We search among 12 crystals of three elements for one with a mean nearest-neighbour distance of 2.80 Å within 0.05 Å, computing one candidate after the other with PBEsol in VASP.

For each candidate, the mean atomic mass is already known:

```
candidate,mean atomic mass (u)
In2AsN (Pmc2_1),80
ZnCN2 (I-42d),26
SrAuSb (P6_3/mmc),135
CsHgBr3 (P6_3mc),115
Co2RhRu (P4/mmm),80
Ga6CuRu (P-6m2),73
HfRuSe4 (P4/mmm),99
SnSiO4 (P321),35
Co3Cu3Sn2 (Pmm2),76
In3Cu2Sn (Amm2),98
MgGeH6 (R-3),13
Ta3NbN4 (Imm2),86
```

Earlier results on crystals of three elements guide the search. In that group, crystals whose mean atomic mass is higher mostly have a larger mean nearest-neighbour distance.

The search begins with SrAuSb and obtains 2.96 Å.

That is too high, so we take a crystal with a lower mean atomic mass: CsHgBr3, with 115 u. It gives 3.01 Å.

Contrary to the rule, CsHgBr3 lands further from the target, so other factors besides the mean atomic mass matter. We continue. We need a lower mean atomic mass and take In3Cu2Sn, with 98 u. It returns 2.81 Å.

That matches the target 2.80 Å within the tolerance, and the search stops at this crystal after three runs.